**Finding the pressure that gives YZn (CsCl type) a target density**

For YZn (CsCl type), we search for the pressure that gives a density of 5.94 g/cm³ within 0.02 g/cm³, using PBE in GPAW 26.7.0. A run is possible at 0, 2, 4 and 6 GPa, and at no setting in between or beyond.

The first run, at 0 GPa, gives 5.62 g/cm³. Because the value is too low and pressure raises the density, the search chooses 2 GPa next. That run returns 5.79 g/cm³. The last two runs, joined by a straight line, point to about 3.8 GPa. The closest available setting, 4 GPa, gives 5.95 g/cm³. That matches the target of 5.94 g/cm³ within the tolerance, and the search ends after three runs.